Using SevenNet-0 in SevenNet, we calculate the volume per atom of 13 crystals of four elements one by one until we find a value within 0.500 Å³ of 14.454 Å³.

The mean atomic mass is already known for every candidate and is listed below.

```
candidate,mean atomic mass (u)
Sr2ZrSnO6 (P4mm),48.12
YbWSnO6 (P4mm),63.51
SrZrIn3Sn3 (P4mm),109.93
Li3LaSeC (P3m1),41.79
LiAlPb2O6 (Pmm2),54.43
ZrTi2GeO8 (Cmm2),32.30
ZrSi5Ge3C3 (P3m1),40.46
Y2Al3BN6 (Cm),29.47
Hf3VSi4Ge4 (C222),82.44
Ba2LaSbO6 (C2/m),63.13
LaYV2O8 (I-4),38.14
Al8Sb4AsP3 (R3m),54.42
Y2ScAlO6 (P-6m2),34.57
```

Earlier results for crystals of four elements show that those with a higher mean atomic mass mostly have a larger volume per atom. We use this to guide the choice of the next candidate.

1. The calculation for ZrTi2GeO8, our first candidate, returns 11.135 Å³.
2. The result falls short, so we pick Sr2ZrSnO6, with a higher mean atomic mass of 48.12 u. Its result is 14.409 Å³.

That meets the requirement, and this crystal is the one the search was after. The search took two runs.